Here is a search problem. Which of these 12 crystals of three elements has a density of states near the Fermi level of 0.53 states/eV per atom to within 0.02 states/eV per atom? We answer it with Quantum ESPRESSO 7.5 at the WC level, one candidate after another. A relaxation with rev-vdW-DF2 provided the crystal structures for these calculations. The table below gives the mean atomic mass of each candidate, which is known beforehand.

<table>
<tr><th>candidate</th><th>structure</th><th>mean atomic mass (u)</th></tr>
<tr><td>GePb4C5</td><td>R3m</td><td>96.15</td></tr>
<tr><td>ZrWTe4</td><td>P2/m</td><td>130.91</td></tr>
<tr><td>HfVTe4</td><td>P2/m</td><td>123.31</td></tr>
<tr><td>GeSb2Te4</td><td>R-3m</td><td>118.08</td></tr>
<tr><td>Si4GeC5</td><td>R3m</td><td>24.50</td></tr>
<tr><td>HfWTe4</td><td>P2/m</td><td>145.46</td></tr>
<tr><td>ReMoTe4</td><td>P-6m2</td><td>132.09</td></tr>
<tr><td>ReMoTe4</td><td>R3m</td><td>132.09</td></tr>
<tr><td>PdMoTe4</td><td>P-3m1</td><td>118.80</td></tr>
<tr><td>ZrWSe4</td><td>P2/m</td><td>98.49</td></tr>
<tr><td>ReMoS4</td><td>P-6m2</td><td>68.40</td></tr>
<tr><td>Si2Pb3C3</td><td>P3m1</td><td>89.23</td></tr>
</table>

Among crystals of three elements, a higher mean atomic mass has mostly gone with a higher density of states near the Fermi level in earlier results, which tells us where to look. The first candidate is ZrWTe4. Its density of states near the Fermi level comes out as 0.66 states/eV per atom. Since the result exceeds the target, the next candidate has a lower mean atomic mass. This is ZrWSe4 (98.49 u), which gives 0.54 states/eV per atom. This crystal fits the target, and the search is done.